# Worked example: which of the crystals of four elements has the wanted minimum direct gap

The task is to find, among 10 crystals of four elements, a crystal with a minimum direct gap of 4.999 eV, within 0.100 eV. The minimum direct gap is computed for one candidate after another, using HSE06 in the unnamed code. For each candidate, the volume per atom is known from earlier work. We list them here.

| candidate | structure | volume per atom (Å³) |
|---|---|---|
| Mg2AlAgS4 | I-42m | 22.06 |
| Zn4CdTeSe4 | R3m | 25.36 |
| Ba3ZrTi2O9 | P-3m1 | 13.25 |
| ScTaPb2O6 | P2_1/c | 13.31 |
| Li2CdSiTe4 | I-42m | 30.44 |
| Mg2Cd3Te3Se2 | Cm | 31.66 |
| Mg2GeSnSe6 | R3 | 23.38 |
| ScAgSeS | R3m | 20.81 |
| HfZn2SnO6 | R3 | 11.52 |
| CuBC4N4 | P-43m | 16.07 |

Earlier results for crystals of four elements show a trend. Those with a larger volume per atom mostly have a smaller minimum direct gap. We use this to guide the choice.

1. The first candidate is Mg2Cd3Te3Se2. Its minimum direct gap comes out as 1.929 eV.
2. The result falls short of the target. The next candidate should have a smaller volume per atom. We take CuBC4N4, whose volume per atom is 16.07 Å³, and obtain 4.951 eV.

The value matches the target within the tolerance. This crystal is the one sought, found after two runs.